Aim: find the uniaxial strain along z at which TiO2 (rutile) has a band gap of 1.79 eV, within 0.01 eV. Method: PBEsol, run in the unnamed plane-wave code. Calculations are limited to 0, +0.6, +1.2, +1.8, +2.4 and +3 %.

Starting at 0 %, the value comes out at 1.87 eV.

+1.2 % comes next and gives 1.84 eV. The opening run, made at the end of the range, came out too high, which left only one direction to search.

A straight line through the last two runs reaches the target at about +3.20 %. The nearest available setting, +3 %, gives 1.79 eV.

That meets the target of 1.79 eV within the tolerance, so no further runs are needed.